## Matching a wanted density within a set of crystals that contain silver

Among 11 crystals that contain silver, one with a density of 8.23 g/cm³, within 0.30 g/cm³, is sought. Calculations with LDA in ABINIT are run one candidate at a time. The table below gives the mean atomic mass of each candidate, which is already known.

```
candidate     structure  mean atomic mass (u)
AgRu3            P4/mmm                 102.8
SrAg5            P6/mmm                 104.5
AgMo3            P4/mmm                  98.9
MgInAg2         Heusler                  88.7
AlAgO2         P6_3/mmc                  41.7
Al3Ag            P4/mmm                  47.2
HfAg             P4/nmm                 143.2
Al4Ag            I4/mmm                  43.2
LiAgS      half-Heusler                  49.0
Al2CuAg             R3m                  56.3
MgAg          CsCl type                  66.1
```

For crystals that contain silver, earlier results link the mean atomic mass and the density. A higher mean atomic mass mostly means a higher density. The choice of candidates follows this rule.

SrAg5 is the first candidate. It gives 8.69 g/cm³.

Since the value is too high, we move to a lower mean atomic mass. The candidate is AgMo3 (98.9 u), which gives 10.69 g/cm³.

For AgMo3, the value moved away from the target. The rule of thumb fails here, and the mean atomic mass alone does not decide the result. The search continues. Since the value is too high, we move to a lower mean atomic mass. The candidate is MgAg (66.1 u), which gives 6.47 g/cm³.

The last two results, on a straight line, put the target near 79.8 u in mean atomic mass. The nearest remaining candidate, MgInAg2 (88.7 u), gives 8.37 g/cm³.

This is the crystal we were looking for. No more candidates are needed.